### Screening crystals of three elements for a chosen minimum direct gap

This section searches 12 crystals of three elements for a minimum direct gap of 1.30 eV, within 0.05 eV. Each candidate is calculated in turn with rSCAN in GPAW. The structures used here come from an earlier relaxation with rev-vdW-DF2.

Each candidate appears below with its known mean atomic mass.

| candidate | mean atomic mass (u) |
|---|---|
| Ga2PBr (R3m) | 62.6 |
| WMoS4 (P-6m2) | 68.0 |
| Pb4Se3S (Pmm2) | 137.2 |
| W3MoSe8 (P-6m2) | 106.6 |
| Ge2As2Te5 (P-3m1) | 103.7 |
| HfCdCl6 (R-3m) | 63.0 |
| WMoTe4 (P-6m2) | 131.7 |
| WMoSe4 (P-6m2) | 99.3 |
| InB7N8 (Amm2) | 18.9 |
| W3MoTe8 (P-6m2) | 139.0 |
| GePbP2 (R3m) | 85.4 |
| Sn4Se7S (P3m1) | 88.3 |

The choice of candidates is guided by earlier results. For crystals of three elements, those with a higher mean atomic mass mostly have a smaller minimum direct gap. Candidate 1 is Pb4Se3S, with a minimum direct gap of 0.54 eV. This result is too low. A crystal with a lower mean atomic mass is therefore next. This is W3MoSe8, with a mean atomic mass of 106.6 u. It gives 1.30 eV. The target of 1.30 eV is reached within the tolerance. This crystal is the answer, found after two runs.